Selecting, from films that contain nickel, a crystal of given density of states near the Fermi level

The question considered here is which of 12 films that contain nickel reaches a density of states near the Fermi level of 0.480 states/eV per atom to within 0.040 states/eV per atom. Calculations in VASP 6.6.1 with PBE address it, candidate by candidate.

Previous calculations have established the mean nearest-neighbour distance of each candidate. The table below presents these values.

| candidate | crystal structure | film | mean nearest-neighbour distance (Å) |
|---|---|---|---|
| Ni2Cu3(001) | Immm | 6.3 Å | 2.442 |
| MnCoNiPd(110) | Pmm2 | 8.6 Å | 2.476 |
| NiPtSi(110) | I-4m2 | 3.9 Å | 2.369 |
| Ni3PdSiGe(010) | P2_1/m | 7.5 Å | 2.357 |
| Al3Ni2(0001) | P-3m1 | 14.7 Å | 2.439 |
| FeNi4(100) | C2/m | 10.8 Å | 2.447 |
| CoNiSi4(11-20) | R-3m | 5.7 Å | 2.313 |
| TiNiSi(001) | Pnma | 10.5 Å | 2.398 |
| NiSi(100) | – | 10 Å, Si at the surface | 2.285 |
| Zr2NiP(010) | P2_1/m | 3.6 Å | 2.428 |
| TiAlCoNi(110) | P4mm | 8.4 Å | 2.450 |
| NiRu(110) | P4/mmm | 9.2 Å | 2.529 |

Earlier results for films that contain nickel show that those with a larger mean nearest-neighbour distance mostly also have a higher density of states near the Fermi level. This tendency guides the choice of candidates here.

1. As the first candidate, Ni2Cu3(001) is calculated, yielding a density of states near the Fermi level of 1.200 states/eV per atom.
2. This value is too high, so a crystal with a smaller mean nearest-neighbour distance is considered next: CoNiSi4(11-20), whose mean nearest-neighbour distance is 2.313 Å. It gives 0.584 states/eV per atom.
3. A straight line through the last two results places the target at a mean nearest-neighbour distance of about 2.291 Å. Of the remaining candidates, NiSi(100) comes nearest, with 2.285 Å, and it gives 0.413 states/eV per atom.

The search ends here without success. On the basis of the results so far and the rule that directed the search, the wanted crystal would have a mean nearest-neighbour distance between 2.285 Å and 2.313 Å. Among the candidates not yet tried, none lies in this interval. The closest value reached was NiSi(100)'s, 0.413 states/eV per atom.